**Biaxial strain in the (001) plane and the density of VC (rock salt)**

This section determines the biaxial strain in the (001) plane at which the density of VC (rock salt) reaches 6.064 g/cm³, within 0.020 g/cm³. The question is answered by calculations with SCAN in VASP. For this purpose, computations are limited to the values -2, -1, 0, +1 and +2 %.

The first run, at 0 %, gives 5.874 g/cm³.

It is known that stretching a crystal usually lowers its density. As the value at this stage is too low, the search proceeds to -2 %, which gives 6.073 g/cm³.

With this result the target of 6.064 g/cm³ is met within the tolerance, and the search is complete.

Interpolating between the calculated points, the target of exactly 6.064 g/cm³ would be reached at approximately -1.91 %.